Progress on a search of crystals of space group F-43m that contain hydrogen by band gap

We are looking for a crystal among 9 crystals of space group F-43m that contain hydrogen whose band gap is 0.73 eV, to within 0.06 eV. Each candidate is calculated with PBE in GPAW, one after the other. Below are the values of volume per atom for all candidates, as obtained in earlier calculations.

```
candidate,volume per atom (Å³)
BaCdFeH6,11.179
BaMgFeH6,10.912
MgFePbH6,9.490
BaSrFeH6,12.686
SrMgFeH6,9.495
CsNaMnH6,16.700
BaNaSrLiH6,13.196
NaLiSiH6,9.710
CsKMnH6,18.169
```

A useful guide comes from earlier results for crystals of space group F-43m that contain hydrogen: where the volume per atom is larger, the band gap is mostly larger as well. Our first calculation was for BaSrFeH6. Its band gap is 1.15 eV. That is too high, so the next candidate should have a smaller volume per atom. We chose BaMgFeH6, whose volume per atom is 10.912 Å³, and it gives 1.45 eV. For BaMgFeH6 the value went the wrong way, which shows that the volume per atom alone does not decide the outcome. Since the value is too high, we picked MgFePbH6, which has a smaller volume per atom of 9.490 Å³. The result is 0.77 eV. With this value inside the tolerance, the search is complete and this crystal is the answer.